This study identifies, by calculation, the biaxial strain in its plane required for the film height of Sb2Te2Se (single layer) to equal 7.18 Å within 0.01 Å. All runs use PET-OMat-S as implemented in UPET. No settings other than -1, -0.5, 0, +0.5 and +1 % were included in the calculations.

Starting at 0 %, we obtain 7.10 Å. As the result lies below the target and the direction of change is not yet known, a second calculation is carried out at +1 %. It gives 7.01 Å. The last two runs, joined by a straight line, indicate a setting of about −0.89 %. The nearest available choice is −1 %, returning 7.18 Å. The result agrees with 7.18 Å to within the tolerance, so the search ends here, after three runs in total.